## Searching crystals of two elements for a target density

To find which of 10 crystals of two elements reaches a density of 3.3 g/cm³ within 0.5 g/cm³, calculations with LDA in GPAW are made candidate by candidate. For every candidate the mean atomic mass is already known, as listed below.

| candidate | mean atomic mass (u) |
|---|---|
| VIr (P4/mmm) | 121.58 |
| HfSe2 (P4_2/nmc) | 112.14 |
| Nb3Ge (Pm-3n) | 87.84 |
| InNi (P6/mmm) | 86.76 |
| ScAl2 (cubic Laves) | 32.97 |
| GeC (P6_3mc) | 42.32 |
| AgMo (P4/nmm) | 101.91 |
| AlAs (P4_2/mnm) | 50.95 |
| TaW5 (P2/m) | 183.36 |
| Nb6C5 (C2/m) | 56.14 |

Among crystals of two elements, a higher mean atomic mass has mostly gone with a higher density in earlier results, and this guides the search.

The first candidate is Nb6C5, and its density comes out as 8.0 g/cm³. Since the result is too high, the next candidate has a lower mean atomic mass. This is ScAl2, at 32.97 u, and it gives 3.2 g/cm³. The crystal thus meets the target within the tolerance, and the search ended.